We look for the strain along [0001] under uniaxial stress that gives In2TeC (R3m) a volume per atom of 25.740 Å³, to within 0.020 Å³, using PBE in GPAW 26.7.0. The only settings we can calculate are -0.75, 0, +0.75 and +1.5 %.

We start at 0 % and get 25.449 Å³.

The value so far is too low. Since stretching a crystal usually gives it more volume, the next run moves to +0.75 %, which gives 25.595 Å³.

A straight line through the last two runs reaches the target at about +1.49 %. The nearest available setting is +1.5 %, and it gives 25.739 Å³.

The value is close enough to 25.740 Å³, so the search closes after three runs.